Controlling the mean nearest-neighbour distance of Ti3PdSi4 (Pm) through the biaxial strain in the (001) plane

To determine the biaxial strain in the (001) plane at which Ti3PdSi4 (Pm) attains a mean nearest-neighbour distance of 2.4430 Å, within 0.0030 Å, a series of PBEsol calculations was carried out in VASP 6.6.1. Calculations are available only at -2, -1, 0, +1 and +2 %, so the search is confined to these settings.

The search begins at 0 %, where the value is 2.4598 Å. It is known that stretching a crystal usually moves its atoms apart. As the result so far was too high, the search continued with -2 %, yielding 2.4291 Å. From the last two runs, a linear estimate puts the target at roughly -1.1 %. The closest setting that can be used is -1 %, where the value is 2.4439 Å. This is close enough to the target of 2.4430 Å, and the search ended after three runs.